# Finding the right density among crystals that contain oxygen

We search 13 crystals that contain oxygen for a density of 3.58 g/cm³, within 0.20 g/cm³, calculating one candidate after another with AM05 as implemented in SIESTA.

The mean atomic mass is already known for each candidate and is listed below.

| candidate | mean atomic mass (u) |
|---|---|
| CaHfO3 (cubic perovskite) | 53.31 |
| Li2TlCuO2 (I4mm) | 52.30 |
| CsLiMoO4 (F-43m) | 42.83 |
| Mg2ZnCdO4 (Pm) | 36.30 |
| MgWO4 (P2/c) | 45.36 |
| TiAlBi2O6 (Amm2) | 58.88 |
| CdSn3O4 (P3m1) | 66.57 |
| Ga2O3 (R3m) | 37.49 |
| BeCdO2 (P3m1) | 38.36 |
| Ba2TiSnO6 (Fm-3m) | 53.72 |
| Ti2SnO6 (C222) | 34.49 |
| HfWO5 (C2/m) | 63.19 |
| LaNiO3 (R-3c) | 49.12 |

Earlier results for crystals that contain oxygen show that those with a higher mean atomic mass mostly have a higher density, which helps guide the choice here.

Starting with BeCdO2, the calculation gives 5.74 g/cm³. Too high, so a lower mean atomic mass is called for. The next choice is Ti2SnO6, at 34.49 u, and it yields 2.76 g/cm³. A straight line through the last two results puts the target at a mean atomic mass of about 35.55 u. Of the remaining candidates, Mg2ZnCdO4 (36.30 u) comes closest, and it gives 4.60 g/cm³. Where does this leave the search? Judging by the results and the rule used to choose candidates, the wanted mean atomic mass lies between 34.49 u and 36.30 u. None of the remaining candidates sits in that window, so the search ends after three runs. The best we found was 2.76 g/cm³ for Ti2SnO6.